**Searching crystals of space group P3m1 for a target band gap**

Among 14 crystals of space group P3m1, one with a band gap of 1.29 eV, within 0.09 eV, is sought. Candidates are calculated one at a time with WC in FLEUR MaX-R8.1. Geometries come from a prior relaxation with PBEsol. The mean atomic mass of each candidate is already known:

| candidate | mean atomic mass (u) |
|---|---|
| ScAl2N3 | 23.49 |
| Al2CuRh | 55.10 |
| Ga3InAsN3 | 55.12 |
| CaGaGeH | 45.86 |
| HfMo2CN2 | 68.40 |
| AlRhIr | 107.37 |
| Fe3CoNi2 | 57.31 |
| YAl2InN4 | 39.21 |
| ScGaN2 | 35.67 |
| Si5Ge3 | 44.79 |
| AlGaBP3 | 33.41 |
| InCuPd2 | 97.80 |
| AgSbSe2 | 96.89 |
| GaInAsP | 72.61 |

Earlier results for crystals of space group P3m1 show that those with a higher mean atomic mass mostly have a smaller band gap, and this guides the choice.

The first candidate is Si5Ge3, and its band gap comes out as 0.28 eV.

Too low, so the search moves to a lower mean atomic mass. ScAl2N3, at 23.49 u, gives 2.86 eV.

A straight line through the last two results puts the target at a mean atomic mass of about 36.45 u. Of those left, ScGaN2 comes nearest (35.67 u), and it gives 2.13 eV.

That lies above the target. Choosing a higher mean atomic mass leads to YAl2InN4, at 39.21 u, which gives 1.31 eV.

The answer is YAl2InN4, with 1.31 eV, after four runs.